Screening of crystals of space group P-4m2 by minimum direct gap

Among 11 crystals of space group P-4m2, a crystal with a minimum direct gap of 1.49 eV, within 0.09 eV, is sought. Calculations with TPSS in VASP are carried out for one candidate after another. All calculations were performed on structures previously relaxed with PBEsol. The following table gives the known mean atomic mass of each candidate.

```
candidate	mean atomic mass (u)
Cd3HgTe4	131
ZrTiO4	34
KYCdN2	54
GaAlN2	31
In2AsP	84
LaNbO4	49
Zn2SeS	60
YNbO4	41
CsYCdN2	72
ScNbO4	34
CdHgS2	94
```

For crystals of space group P-4m2, earlier results indicate that the minimum direct gap mostly falls as the mean atomic mass rises. Candidates were therefore chosen on this basis.

1. ScNbO4 is calculated first. A minimum direct gap of 2.23 eV is obtained.
2. Since the value is too high, a candidate with a higher mean atomic mass is chosen. Zn2SeS (60 u) gives 1.86 eV.
3. A straight line through the last two results puts the target at a mean atomic mass of about 86 u. Of the remaining candidates, In2AsP comes closest (84 u), and it gives 0.26 eV.
4. The straight line through the two latest results indicates a mean atomic mass of about 66 u. Among those left, CsYCdN2, at 72 u, is nearest. It yields 1.45 eV.

The target of 1.49 eV is matched within the tolerance by this crystal, and the search was closed after four runs.